**Share of Cd replaced by Hg as a control on the mean nearest-neighbour distance of CdCN2 (R-3m)**

Calculations with PET-OMat-S in UPET 0.3.1 are used to determine the share of Cd replaced by Hg at which CdCN2 (R-3m) has a mean nearest-neighbour distance of 1.547 Å, to within 0.001 Å. Calculations are available only at the following settings: 0, 33.3, 66.7 and 100 %.

The search opens with a run at 0 %, which gives 1.529 Å.

A value that is too low at the very end of the range leaves only one direction open. The search accordingly moves to 33.3 %, where the result is 1.535 Å.

The last two runs, joined by a straight line, point to roughly 100 %. At 100 %, the closest setting available, the value is 1.547 Å.

This meets the target of 1.547 Å within the tolerance, which concludes the search after three runs.

The table below lists every run described above, in the order in which it was carried out.

```
share replaced (%)  mean nearest-neighbour distance (Å)
0                                                 1.529
33.3                                              1.535
100                                               1.547
```